Which of 11 crystals that contain cobalt has a density of states near the Fermi level of 0.374 states/eV per atom, within 0.030 states/eV per atom? The density of states near the Fermi level is calculated with PBE in SIESTA for one candidate at a time. The table lists the mean atomic mass of each candidate, known beforehand.

| candidate | structure | mean atomic mass (u) |
|---|---|---|
| MnCoPd | P3m1 | 73.43 |
| Co4GePb | P-6m2 | 85.93 |
| CoRu3Mo2 | Cm | 92.34 |
| Al4CoRh | R-3m | 44.96 |
| Zr2Co3Ni | R-3m | 69.66 |
| MnCoCuPd | Pmm2 | 70.96 |
| FeCo2S4 | C2/m | 43.14 |
| ZrCoH3 | Cmcm | 30.64 |
| CoNiCuPt | P4mm | 94.06 |
| TiMnCo2 | Heusler | 55.17 |
| Ta2AlCo | Pmmm | 111.95 |

Guide for the choice: in earlier results on crystals that contain cobalt, those with a higher mean atomic mass mostly had a higher density of states near the Fermi level. The search begins with CoNiCuPt, which gives 1.009 states/eV per atom. Above target. TiMnCo2, whose mean atomic mass is lower at 55.17 u, gives 0.476 states/eV per atom. From a straight line through the last two points, the target corresponds to a mean atomic mass of about 47.73 u. Al4CoRh, at 44.96 u, comes nearest among those left and yields 0.494 states/eV per atom. Against the rule of thumb, Al4CoRh lies further from the target. So mean atomic mass does not decide alone. The search goes on. A candidate with a lower mean atomic mass should bring the value down. The next one is FeCo2S4, whose mean atomic mass is 43.14 u, and it gives 0.428 states/eV per atom. A candidate with a lower mean atomic mass should bring the value down. The next one is ZrCoH3, whose mean atomic mass is 30.64 u, and it gives 0.394 states/eV per atom. With a target of 0.374 states/eV per atom, this crystal meets the criterion, and no further crystals are needed.